The question is at which biaxial strain in the (0001) plane the volume per atom of Ga2TeSe (P3m1) comes to 26.784 Å³ to within 0.060 Å³. It is answered by calculations with PET-OMat-S+D3(BJ) in UPET. The protocol allows calculations at -1.6, -0.8, 0, +0.8 and +1.6 % and at no intermediate or further settings.

First setting: +0.8 %. Result: 27.431 Å³.

At this stage the result is too high, and stretching a crystal usually gives it more volume. Setting −0.8 % is therefore run next. It gives 26.801 Å³.

This meets the target of 26.784 Å³ within the tolerance, and the search stops here.